Goal: a volume per atom of 11.49 Å³ (within 0.02 Å³) for GaN (wurtzite), reached by changing the biaxial strain in the (0001) plane. Calculations were done with Stillinger-Weber in LAMMPS. The possible settings were -0.75, 0, +0.75 and +1.5 %, and runs were restricted to these.

The search began at +0.75 %. The result was 11.60 Å³. Because stretching a crystal usually gives it more volume and the last result was too high, the next setting followed directly: -0.75 %. Its run gave 11.37 Å³. Drawing a straight line through the last two results put the target near +0.03 %. The closest setting we could use was 0 %. It gave 11.48 Å³. This was close enough to 11.49 Å³, which ended the search after three runs.

All runs described above are listed below in the order in which they were made.

| strain (%) | volume per atom (Å³) |
|---|---|
| 0.75 | 11.60 |
| -0.75 | 11.37 |
| 0 | 11.48 |